Which of these 13 crystals of space group Imm2 has a mean nearest-neighbour distance of 2.0168 Å, within 0.0300 Å? We calculate the mean nearest-neighbour distance one candidate at a time with CHGNet 0.3.0 in the chgnet package. For guidance we have the mean atomic mass of all candidates, as follows:

```
candidate   mean atomic mass (u)
MgZn2Te2Se                  81.5
K4ZrCO6                     29.6
BaSrCdO3                    64.2
BaSrPdO3                    63.2
TiTa2CrO8                   49.1
SnPb2Te2Se                 144.5
BaCaTi2O6                   36.9
AlIn2SbP2                   73.4
In2Te3                     122.5
V3Co2RuSi3                  50.7
GaIn4As5                    90.4
ZrTiNbN3                    45.7
Ga5SbAs4                    77.0
```

We lean on earlier results for crystals of space group Imm2, in which a higher mean atomic mass mostly goes together with a larger mean nearest-neighbour distance.

Starting with GaIn4As5, we get a mean nearest-neighbour distance of 2.6067 Å. The result is above the target, so the next pick has a lower mean atomic mass. That is K4ZrCO6, with 29.6 u, and it gives 1.9780 Å. Going by a linear estimate from the last two results, the target lies at a mean atomic mass of about 33.4 u. The best match left is BaCaTi2O6 at 36.9 u, giving 2.0067 Å. With that, we have found the crystal we wanted, and no further candidates need checking.